We want the band gap of AlB3N4 (Pmm2) to come to 3.655 eV, give or take 0.030 eV, by changing the pressure. Each run is a calculation with HSE06 in VASP 6.6.1. The structures were not relaxed with the same method: that step was done earlier with PBE+D3(BJ). Only the following settings are available for runs: 0, 2, 4 and 8 GPa.

We begin at 0 GPa and obtain 3.992 eV. The result at the extreme setting exceeds the target, which leaves settings on a single side. Of these, 2 GPa is the next to run, and it returns 3.807 eV. Drawing a straight line through the last two results, we expect the target near 3.6 GPa. We run at 4 GPa, the closest setting available, and obtain 3.664 eV. We have reached the target of 3.655 eV within the tolerance, which ends the search.

The following table gathers each run mentioned above, arranged in the order in which it was made.

| pressure (GPa) | band gap (eV) |
|---|---|
| 0 | 3.992 |
| 2 | 3.807 |
| 4 | 3.664 |